At what pressure does the shear modulus of Cr (bcc) reach 103.6 GPa, to within 0.5 GPa? We answer this with calculations using PET-OMAD-S in UPET. We can carry out runs at 0, 2, 4, 6 and 8 GPa and at no other settings.

We begin at 6 GPa and obtain 100.8 GPa. Too low, then. One point says nothing about direction, so we add a run at 4 GPa and obtain 98.1 GPa. A linear estimate from the last two runs puts the target near 8.1 GPa. The nearest setting we can use is 8 GPa, and it gives 103.5 GPa. This result lies within the tolerance, which completes the search.